# Which of the films that contain selenium has the wanted ionisation energy

Among 15 films that contain selenium, I searched for one with an ionisation energy of 5.88 eV, to within 0.05 eV, calculating candidates one by one with WC in GPAW 26.7.0. I used structures relaxed with PBEsol as input for these calculations. Below is the band gap of each candidate, taken from earlier calculations.

\begin{tabular}{lrrr}
\hline
candidate & crystal structure & film & band gap (eV) \\
\hline
MgZnSe2(11-20) & R3m & 6.1 Å & 2.316 \\
Cd3Se2S(010) & Imm2 & 19.1 Å & 0.994 \\
PbSe(001) & – & 9 Å, Pb at the surface & 0.646 \\
Hg2TeSe(110) & – & 9 Å, Te at the surface & 0.479 \\
Na3PSeS3(001) & – & 14 Å, Se at the surface & 2.131 \\
Ge2PbSe3(001) & – & 9 Å, Ge at the surface & 0.605 \\
Bi2Se3(100) & Pnma & 5.8 Å & 0.934 \\
Sb4Te5Se(010) & C2/m & 8.5 Å & 0.594 \\
MgCdSe2(11-20) & R3m & 4.3 Å & 2.447 \\
InCuSe2(110) & I-42d & 8.2 Å & 0.685 \\
ZnSe(11-20) & wurtzite & 8.0 Å & 2.212 \\
Ga2HgSe2(010) & – & 9 Å, Se at the surface & 0.813 \\
Pb2SeS(11-20) & R-3m & 8.5 Å & 1.125 \\
Sb4Te3Se3(010) & C2/m & 4.1 Å & 1.328 \\
Hg2SeS(11-20) & P3m1 & 8.5 Å & 0.881 \\
\hline
\end{tabular}

I rely on a trend seen in earlier results for films that contain selenium: those with a larger band gap mostly have a higher ionisation energy.

Starting with MgCdSe2(11-20), I obtain an ionisation energy of 6.09 eV. That is too high, so I take a crystal with a smaller band gap: Na3PSeS3(001), with 2.131 eV. It gives 5.76 eV. Drawing a straight line through the two most recent results, the target corresponds to a band gap of roughly 2.246 eV. Of the candidates left, ZnSe(11-20) (2.212 eV) is nearest, and its result is 5.87 eV. That matches the target of 5.88 eV, so the search ends here after three runs.